The aim was to find which of 11 crystals that contain oxygen had a band gap of 1.220 eV, within 0.200 eV. The band gap was calculated with HSE06 in VASP, one candidate at a time. Structural relaxation had been carried out earlier with a different method, PBEsol.

The table below gave the known mean atomic mass of each candidate.

| candidate | structure | mean atomic mass (u) |
|---|---|---|
| Li5NbO5 | C2/m | 19 |
| TaAlO4 | I-4m2 | 45 |
| Ca4P2O | I4/mmm | 34 |
| Sc2TaNbO8 | P2 | 41 |
| LiTaO3 | R-3c | 47 |
| Pb3BPO3 | P6_3/mmc | 89 |
| Zn2SO | P4/mmm | 45 |
| Hf2SiGeO8 | Imm2 | 49 |
| La2AlFeO6 | P4/mmm | 46 |
| Bi4PBrO4 | C2/m | 101 |
| W3MoO12 | P4/mmm | 52 |

Earlier results for crystals that contain oxygen had shown that those with a higher mean atomic mass mostly had a smaller band gap. This guided the choice of candidates. TaAlO4 was calculated first and gave 3.719 eV. This was too high, so a crystal with a higher mean atomic mass came next: Pb3BPO3, with 89 u. It gave 0.000 eV. The value lay below the target. W3MoO12, with a lower mean atomic mass of 52 u, was calculated next and gave 1.092 eV. With this result, the crystal that had been sought was found after three runs.